For TiWO5 (Amm2), which strain along [010] under uniaxial stress gives a uniaxial stress of 4.4 GPa? A result within 0.5 GPa counts. We find out with LDA in VASP 6.6.1. Keep the available settings in mind. They are -1.6, -0.8, +0.8 and +1.6 %, and nothing in between.

Our first setting is -1.6 %. It gives -5.1 GPa. With the value too low, we look to what we know: more stretching needs more tensile stress. This points to -0.8 %, which gives -2.6 GPa. Using a straight line through the last two runs, we expect the target near +1.44 %. The closest setting is +1.6 %, and it gives 5.3 GPa. One result at -0.8 % and one at +1.6 % bracket the target. So we go to +0.8 %, in between. It gives 2.7 GPa. So no setting hits the target. The target, 4.4 GPa, falls between the results for +0.8 % and +1.6 %, two neighbouring settings, but both miss by more than the tolerance. The best we have is +1.6 %, which gives 5.3 GPa. A straight line between the two results would reach the target near +1.32 %.